The biaxial strain in the (0001) plane at which the density of TaNbC2 (R-3m) reaches 10.97 g/cm³, within 0.01 g/cm³, was determined by calculations with PET-OMat-S in UPET. The answer has to be looked for among -1.5, -1, -0.5 and 0 %, since runs are possible at these settings only.

At 0 %, the first run gave 10.91 g/cm³. Because the result so far was too low and stretching a crystal usually lowers its density, −1 % was chosen next. It gave 11.04 g/cm³. From a straight line through the last two runs, the target is expected at about −0.46 %. The closest available setting is −0.5 %, and it gave 10.97 g/cm³. This agrees with the target of 10.97 g/cm³ within the tolerance. In total, three runs were made.